Problem: determine the strain along [001] under uniaxial stress that gives LaCu2Sn2 (P4/nmm) a mean nearest-neighbour distance of 2.752 Å ± 0.001 Å. Method: PET-MAD-S 1.6, as run in UPET 0.3.1. Runs can be carried out at 0, +1.5, +3 and +4.5 %, and at no other setting.

The search starts at 0 %. The result there is 2.745 Å. So far the value is too low. It is known that stretching a crystal usually moves its atoms apart. The search therefore moves to +1.5 %, with the result 2.752 Å. Since this value is within the tolerance, no further run is needed. In total, the search took two runs.